## Setting the maximum atomic spin moment of FeBiS3 (R3m) by varying the pressure

Using SIESTA 5.4.2 with revPBE, runs at several settings were made to find the pressure at which the maximum atomic spin moment of FeBiS3 (R3m) is 2.09 μB, within 0.10 μB. The geometries were not relaxed as part of these calculations, but had been relaxed beforehand with PBEsol. Only the settings 0, 2, 4 and 8 GPa were available for the runs.

At 4 GPa, the first calculation gives 1.84 μB. As the value so far is too low and one run gives no direction, a second calculation at 8 GPa was carried out, with the result 1.40 μB. The last two runs give a straight line that meets the target at roughly 1.7 GPa, and the run at the closest available setting, 2 GPa, gives 2.35 μB. Neither 2 GPa nor 4 GPa meets the tolerance, although the target of 2.09 μB lies between their results and the two settings are neighbours. The closest result is 1.84 μB, from 4 GPa. Drawing a straight line between both results gives about 3.0 GPa for the target.